Calculations with PBEsol in VASP 6.6.1 are used to determine the biaxial strain in the (001) plane at which SiGe5N8 (Pm) has a minimum direct gap of 2.43 eV, to within 0.02 eV. No settings other than -2.4, -1.2, 0, +1.2 and +2.4 % were considered in the runs.

We begin at 0 %, where the calculation yields 2.34 eV. This is too low, and a single run does not show which way to go, so a second run is made at +2.4 %. It gives 2.07 eV.

Fitting a straight line to the last two results gives an estimate of about −0.8 %. The nearest available choice is −1.2 %, where the calculation returns 2.43 eV. With the result now inside the tolerance, the search ends. It required three runs in all.